# A target effective hole mass among crystals that contain silver

The aim is to find which of 14 crystals that contain silver has an effective hole mass of 0.953 mₑ, within 0.050 mₑ. The effective hole mass is calculated for one candidate at a time with r2SCAN in VASP.

The table below lists the band gap of every candidate, taken from earlier calculations.

| candidate | structure | band gap (eV) |
|---|---|---|
| BaAg2GeSeS3 | Cm | 0.9 |
| Ba2CuAg3O4 | C2/m | 2.0 |
| KAgCl2 | P-3m1 | 3.2 |
| In2CoAg3O6 | C2/m | 1.1 |
| LiScAg2Cl6 | Fm-3m | 2.2 |
| Cu3AgBr4 | P-43m | 0.8 |
| Ag3PS4 | Pmn2_1 | 1.6 |
| AlAgS2 | P3m1 | 2.3 |
| BaCuAgO2 | C2/c | 2.1 |
| Ag2HgSiTe2SeO | Cm | 0.6 |
| AlAgSeS | I2_12_12_1 | 2.1 |
| TaNbAg2O6 | R-3 | 1.8 |
| Ag2HgSiTe3Se | Cm | 0.4 |
| K2TaAgS4 | Fddd | 2.8 |

Earlier results for crystals that contain silver show that those with a larger band gap mostly have a larger effective hole mass. This was used to guide the choice of the next candidate.

For the first candidate, BaAg2GeSeS3, the result is 0.526 mₑ. Too low, so a crystal with a larger band gap is tried: Ag3PS4, at 1.6 eV, which gives 0.971 mₑ. This is within the tolerance, and the search ended after two runs with this crystal.